At which biaxial strain in the (0001) plane does the density of K3Nb3B2O12 (P31m) come to 3.590 g/cm³? We accept results within 0.006 g/cm³. The calculations use SevenNet-l3i5 in SevenNet. Only the following settings are possible for the runs: 0, +0.8, +1.6 and +2.4 %.

The first result, at 0 %, is 3.638 g/cm³.

The value so far is too high. We know that stretching a crystal usually lowers its density. So the next run used +1.6 %. It gave 3.577 g/cm³.

The target lies between the results at 0 % and +1.6 %. So the next run is at +0.8 %, between the two. It gives 3.608 g/cm³.

Between +0.8 % and +1.6 % there is no other setting. The target of 3.590 g/cm³ lies between their results, but neither is within the tolerance. The closest is +1.6 %, with 3.577 g/cm³. A linear estimate gives about +1.26 %.

Here are all the runs, from first to last.

```
strain (%)  density (g/cm³)
0                     3.638
1.6                   3.577
0.8                   3.608
```